# Search among films that contain silicon for a crystal with the wanted ionisation energy

Runs with HSEsol in VASP are made on 14 films that contain silicon, one candidate at a time, to find one with an ionisation energy of 9.5 eV to within 0.2 eV. The geometries used here come from an earlier relaxation with PBE.

For each candidate, the band gap from previous calculations is listed below.

```
candidate,crystal structure,film,band gap (eV)
SiO2(001),P4_12_12,12.4 Å,5.376
SiGeO4(010),Cmmm,6.2 Å,3.969
Si2Ge(11-20),P3m1,"5.9 Å, H-capped",2.137
SiGeSn(010),Cm,"8.4 Å, H-capped",1.796
Si5Ge(11-20),P3m1,"7.8 Å, H-capped",1.795
Si3N4(0001),P6_3/m,4.4 Å,2.427
Si5Se2O8(001),–,"9 Å, Se at the surface",3.493
SiGe(11-20),P-3m1,"5.9 Å, H-capped",2.574
Si3SnC4(11-20),R3m,6.4 Å,1.248
Sr2Si(010),Pnma,7.7 Å,0.260
Si5S2O8(001),–,"9 Å, S at the surface",4.066
SiC(10-10),wurtzite,"5.4 Å, H-capped",4.394
TiPtSi(110),half-Heusler,10.4 Å,0.538
Li4SiGeS6(010),Cm,17.7 Å,3.411
```

The choice is steered by earlier results for films that contain silicon, in which band gap and ionisation energy mostly rise together, a larger band gap going with a higher ionisation energy. Starting with Sr2Si(010): 2.9 eV. That is too low, so a crystal with a larger band gap is next: SiO2(001), whose band gap is 5.376 eV. It gives 9.4 eV. This crystal meets the target of 9.5 eV, so no further candidates need checking.